**Strain along [001] under uniaxial stress and the uniaxial stress of ZnS (zinc blende)**

Goal: find the strain along [001] under uniaxial stress at which the uniaxial stress of ZnS (zinc blende) reaches -0.9 GPa, within 0.1 GPa. Calculations with PBE in GPAW are used to answer this. We can run at -1.6, -0.8, +0.8 and +1.6 %, with nothing in between.

First run at +0.8 %: 0.5 GPa.

Result too high at this point. It is known that more stretching needs more tensile stress. Following that, -0.8 % was tried and gave -0.4 GPa.

Fitting a straight line to the last pair of runs points to about -1.69 %. At -1.6 %, the nearest setting on offer, the result is -0.9 GPa.

That is within tolerance, so the search stops here.